The aim is to find, among 9 crystals of four elements, one with an elastic constant C33 of 74 GPa, within 9 GPa. We calculate the elastic constant C33 for one candidate at a time with MACE-MPA-0+D3(BJ) in MACE.

Earlier calculations give the formation energy of each candidate, listed below.

| candidate | structure | formation energy (eV/atom) |
|---|---|---|
| HfCd2GeO6 | R3 | −2.18 |
| BaCaSn2O6 | P4/mmm | −2.41 |
| TiPbSeO2 | P4/mmm | −1.73 |
| Ga5SbAs2P2 | R3m | −0.28 |
| Mg2Zn4Te3Se3 | P3m1 | −0.66 |
| Hf2TiNbO8 | I-42m | −3.32 |
| Zr2SiPbO8 | I-4 | −2.76 |
| Sr3HfGeO7 | I4mm | −3.05 |
| AgBiAsI | R3m | −0.17 |

The choice is guided by earlier results for crystals of four elements, where the elastic constant C33 is mostly lower when the formation energy is higher.

The search begins with Hf2TiNbO8, at 371 GPa. Too high. We move to a higher formation energy and try Ga5SbAs2P2 (−0.28 eV/atom), which gives 141 GPa. The result is above the target, so the next candidate should have a higher formation energy. AgBiAsI, with −0.17 eV/atom, comes out at 48 GPa. After three runs, the search ends without a match. Going by the results so far and the rule behind the search, the crystal we want should have a formation energy between −0.28 eV/atom and −0.17 eV/atom, but none of the untried candidates falls in that range. The nearest result was AgBiAsI's, at 48 GPa.